At what biaxial strain in the (001) plane does the maximum zone-centre phonon frequency without LO shift of Li2AgSb (Cmcm) reach 319 cm⁻¹, to within 2 cm⁻¹? In this example we answer that question with PBE calculations in VASP. You cannot pick any setting you like, though. A run can be carried out at 0, +0.8, +1.6 and +2.4 % only.

A first run at 0 % returns 355 cm⁻¹. Our first run sat at one end of the range of settings, and the value it gave was too high. The only way forward is towards the other end, so we try +0.8 % next and obtain 344 cm⁻¹.

Fitting a straight line to the last two runs puts the target at about +2.62 %. Running at the nearest available setting, +2.4 %, we obtain 320 cm⁻¹. This lies within the tolerance, so the search is finished after three runs.